# Searching crystals that contain nitrogen for a target degree of spin polarisation near the Fermi level

Which of 11 crystals that contain nitrogen has a degree of spin polarisation near the Fermi level of 26.78 %, within 3.00 %? The degree of spin polarisation near the Fermi level is calculated for one candidate at a time, with WC in GPAW 26.7.0. The input structures had been relaxed with PBEsol first.

The table lists the mean atomic mass of all candidates, known beforehand.

```
candidate          mean atomic mass (u)
VMoN2 (P4/mmm)                    43.73
Co4N (Pm-3m)                      49.95
ZrHfCrN3 (I4mm)                   60.62
CrMoN2 (P4/mmm)                   43.99
HfTiCrN3 (I4mm)                   53.40
TiCr3N4 (Pm-3m)                   32.49
Mg4VN4 (P-43m)                    22.69
CrMoN2 (R-3m)                     43.99
HfCrAlN3 (I4mm)                   49.91
MnBeN2 (P6_3/mmc)                 22.99
Fe3N (P6_322)                     45.39
```

Guide for this search: among crystals that contain nitrogen, those with a higher mean atomic mass mostly have a lower degree of spin polarisation near the Fermi level. This comes from earlier results.

The first candidate is Mg4VN4. Its degree of spin polarisation near the Fermi level comes out as 99.55 %.

That is too high. Next comes a crystal with a higher mean atomic mass: Co4N, at 49.95 u. It gives 77.00 %.

The result is above the target. ZrHfCrN3 has a higher mean atomic mass (60.62 u) and is tried next. It gives 6.02 %.

A straight line through the last two results puts the target at a mean atomic mass of about 57.50 u. HfTiCrN3 comes nearest among those left, at 53.40 u. It gives 11.17 %.

Search ended without a match. From the results so far and the search rule, the wanted crystal should have a mean atomic mass between 49.95 u and 53.40 u. No untried candidate has a mean atomic mass in that range. Closest result: HfTiCrN3, at 11.17 %.